At what strain along [1-100] under uniaxial stress does the transverse strain of AlGaSbAs (P3m1) come to 0.161 % (within 0.030 %)? To find out, we ran PBE calculations in the unnamed plane-wave code. Runs can only be done at the following settings: -1, -0.5, +0.5 and +1 %.

Our first run is at +0.5 %, with a result of −0.152 %. Given that a crystal that is stretched in one direction usually shrinks across it, and with the last value too low, the search moves on to −1 %. That run gives 0.262 %.

A straight line through the last two runs reaches the target at about −0.63 %. The nearest available setting is −0.5 %, which gives 0.151 %. This falls inside the tolerance, so the search is finished.

Here are all the runs described above, in the order we did them:

```
strain (%)  transverse strain (%)
0.5                        −0.152
−1                          0.262
−0.5                        0.151
```